# Uniaxial stress of TaVCN (P31m) as a function of strain along [11-20] under uniaxial stress

Goal: find the strain along [11-20] under uniaxial stress at which TaVCN (P31m) has a uniaxial stress of -7.3 GPa, within 0.7 GPa. We use PBEsol calculations in Quantum ESPRESSO 7.5. Values are available at -1.5, -0.75, +0.75 and +1.5 %. Other settings have no entries.

The first run, at -0.75 %, gives -3.8 GPa. The value so far is too high. Since more stretching needs more tensile stress, the next run uses -1.5 %. It gives -7.5 GPa. This is close enough to -7.3 GPa. The search is complete.